Searching crystals of four elements for a chosen effective hole mass

We have 10 crystals of four elements. We want one whose effective hole mass is 1.674 mₑ, give or take 0.020 mₑ. Candidates are calculated one by one with PBEsol in VASP 6.6.1.

From earlier calculations we have the band gap of all candidates. The table lists them.

| candidate | structure | band gap (eV) |
|---|---|---|
| Cs2AgAsCl6 | Fm-3m | 1.04 |
| HfGeSn2P4 | Cm | 0.35 |
| YGaInN3 | C2/m | 0.63 |
| TaSn2BiO6 | Amm2 | 2.06 |
| AlGa2In2As5 | P1 | 0.36 |
| B3P2C6N | P1 | 1.46 |
| LaYH6O6 | P-6 | 3.70 |
| BaLaBiCl8 | C2 | 3.13 |
| Pd2TeSe2S | P2_1 | 0.67 |
| Na2In2SeS3 | Cm | 1.39 |

Earlier results for crystals of four elements show a pattern. Those with a larger band gap mostly have a larger effective hole mass. This guides our choice.

First up is YGaInN3, with a result of 0.658 mₑ. A larger band gap should bring the value up. So we try BaLaBiCl8, at 3.13 eV. The result is 1.661 mₑ. That matches 1.674 mₑ. The search ends after two runs.